The aim is to find the biaxial strain in the (0001) plane at which YOF (R-3m) has a band gap of 4.93 eV, to within 0.01 eV. Calculations use PBE in VASP. Structures were taken from an earlier relaxation with PBEsol. The available settings are -2.4, -1.2, 0, +1.2 and +2.4 %. No other settings can be run.

We start at 0 %. The result is 5.06 eV.

The value is too high, and the direction is not yet known. A run at +2.4 % gives 4.94 eV. That is close enough to 4.93 eV. No further runs are needed.